In this example, runs with PBEsol in VASP 6.6.1 are made at different settings of share of As replaced by Sb until the bulk modulus of BAs (zinc blende) lies within 2 GPa of 126 GPa. The setting can take only the values 0, 33.3, 66.7, 83.3 and 100 %, and each run uses one of these.

Starting at 0 %, the calculation gives 141 GPa. An extreme setting was used first, and the value it produced is above the target. Because no setting lies further out, the search proceeds inward to 33.3 %, which gives 127 GPa. The result lies within the tolerance of the target value, and the search stops after two runs.